# Finding the isotropic strain at which MgS (rock salt) reaches a target minimum direct gap

At which isotropic strain does the minimum direct gap of MgS (rock salt) reach 3.15 eV, within 0.07 eV? We answer this with LDA calculations in the unnamed plane-wave code. We can only run the calculation at -3, -2, -1.5, -1, 0, +0.5, +1, +1.5, +2 and +3 %. No other settings are available.

We begin with 0 % and obtain 3.83 eV. The result is too high, and one run cannot tell us which way to move. At +1 % we get 3.58 eV. A linear estimate puts the target at about +2.72 %. We choose the nearest setting, +3 %. The run gives 3.14 eV. It is within the tolerance. So three runs were enough to reach the target.

All runs described above are listed here in order.

```
strain (%)  minimum direct gap (eV)
0                              3.83
1                              3.58
3                              3.14
```